A search through crystals of space group C222 for a given band gap

We search 10 crystals of space group C222 for a band gap of 6.4 eV, within 0.2 eV. Each candidate needs its own calculation. These use HSE06@PBE in GPAW. The atomic positions and cells had already been relaxed with PBEsol. We already have the mean atomic mass of each candidate. The table shows these values.

```
candidate,mean atomic mass (u)
HfSi2GeO8,36
Al2SbAs,63
Zn3Te2Se,88
Y3AlIn4N8,54
Rb3Ga4TlTe4Se4,98
GeC2O6,21
Si2CO6,18
HfSi2O6,37
Ba2YTaF12,48
GeSn3O8,46
```

We know something about crystals of space group C222 from earlier results. When their mean atomic mass rises, their band gap mostly falls. So a candidate with a higher mean atomic mass likely has a smaller band gap.

1. First comes Rb3Ga4TlTe4Se4. The calculated band gap is 2.0 eV.
2. The last result is too low. We therefore try Y3AlIn4N8, whose mean atomic mass of 54 u is lower. This gives 1.8 eV.
3. Y3AlIn4N8 did not behave as the rule of thumb predicts. Its result moved away from the target. The mean atomic mass is only a rough guide. We go on. We are below the target. Next is Si2CO6, with a lower mean atomic mass of 18 u. Its result is 7.9 eV.
4. Draw a straight line through the last two points. It meets the target at a mean atomic mass of about 27 u. We take GeC2O6, with 21 u, which gives 6.4 eV.

This crystal meets the tolerance. The search ends after four runs.